For CaMg2HgO4 (R3m), which pressure brings the band gap to 1.553 eV, within 0.020 eV? We calculate it with PBE+D3(BJ), using VASP. Any run has to use one of 0, 5, 10, 15 and 20 GPa. Settings in between are not available.

Run one, at 0 GPa: 1.270 eV.

The first run used a setting at the end of the range. Its result was too low. Only settings on one side remain. The next run uses 10 GPa. It gives 1.476 eV.

Drawing a line through the last two points puts the target near 13.7 GPa. We take 15 GPa, the closest option, and get 1.556 eV.

That lands within the tolerance around the target 1.553 eV, and we stop.